Pressure and the lattice parameter c of ZrO (P-62m)

We search for the pressure that brings the lattice parameter c of ZrO (P-62m) to 3.149 Å within 0.003 Å, using r2SCAN in GPAW 26.7.0. We can run calculations only at 0, 5, 10, 15 and 20 GPa.

The first run, at 0 GPa, gives 3.188 Å.

The current result is too high, and pressure usually shortens the lattice parameters. The search therefore tries 10 GPa next and obtains 3.150 Å.

That meets the target of 3.149 Å within the tolerance, and the search stops.